We next determine the biaxial strain in the (100) plane that gives CsO (Immm) a density of 5.076 g/cm³, within 0.008 g/cm³, through a series of vdW-DF-C09 calculations in SIESTA. Runs are available at -1, 0, +1 and +2 % and at no other settings.

The first run, at 0 %, gives 5.131 g/cm³.

The value so far is too high. Since stretching a crystal usually lowers its density, the next run moved to +1 %, which gave 5.079 g/cm³. That result lies within the tolerance, and no further runs were needed. The search took two runs in total.